Candidates from a set of 12 crystals of two elements are calculated one at a time with revPBE in VASP, until one shows a volume per atom of 16.02 Å³ within 0.70 Å³.

The table collects the mean atomic mass of the candidates, which we know before starting.

```
candidate	structure	mean atomic mass (u)
SiC	wurtzite	20.05
CdS	zinc blende	72.23
BiTe	R-3m	168.29
Fe2O3	R-3c	31.94
Cu3O2	I4/mmm	44.53
InSb3	Fm-3m	120.03
HgS	zinc blende	116.33
CaNi2	cubic Laves	52.49
AlNi3	Cu3Au type	50.77
TaF3	ReO3 type	59.49
CdO	wurtzite	64.20
CuI	zinc blende	95.22
```

The choice follows a trend from earlier results for crystals of two elements: those with a higher mean atomic mass mostly show a larger volume per atom.

Starting with AlNi3, we find a volume per atom of 11.57 Å³.

To bring the value up, we select CdS, whose mean atomic mass of 72.23 u is higher, and obtain 26.92 Å³.

A linear estimate from the last two points suggests a mean atomic mass near 56.99 u. The closest remaining candidate is TaF3, at 59.49 u, giving 17.90 Å³.

The straight line through the last two results meets the target at a mean atomic mass of about 56.83 u, so CaNi2, with 52.49 u, comes next. It gives 16.05 Å³.

The result identifies this crystal as the one sought.